Finding the biaxial strain in the (0001) plane that gives BeCdSeS (P3m1) its target phonon-limited electron mobility at 300 K

The question for BeCdSeS (P3m1) is at which biaxial strain in the (0001) plane its phonon-limited electron mobility at 300 K reaches 383 cm²/(V s), within 2 cm²/(V s). We answer it with PBEsol calculations in Quantum ESPRESSO. The mobility also draws on other calculations: HSE06 bands from VASP, and GGA electron–phonon couplings from Quantum ESPRESSO. We can run the calculations at -2.25, -1.5, -0.75 and 0 % and at no other settings.

The first run, at 0 %, gives 337 cm²/(V s). Run one was already at the end of the range, and the value was too low. That leaves one direction to go, so the next run used -1.5 %. Result: 371 cm²/(V s). The straight line through the two most recent runs hits the target around -2.03 %. At -2.25 %, the nearest available setting, we get 382 cm²/(V s). Close enough to the target of 383 cm²/(V s), so we are done after three runs.